Ga8Te3Se3S2 (Pm): reaching a target lattice parameter c by varying the share of Ga replaced by Al

This entry searches for the share of Ga replaced by Al at which Ga8Te3Se3S2 (Pm) has a lattice parameter c of 16.676 Å, within 0.020 Å. All runs use r2SCAN+D3(BJ) in GPAW. Runs are available only at 0, 25, 62.5, 87.5 and 100 %.

Starting at 0 % gives 16.290 Å.

First run: extreme setting, value too low. Remaining settings lie on one side. Run at 25 % gives 16.373 Å.

Still short of the target, in the right direction. The next run is at 87.5 %, giving 16.617 Å.

Right direction, but not far enough. So the next run is at 100 %. Result: 16.675 Å.

That is close enough to 16.676 Å. Search done after four runs.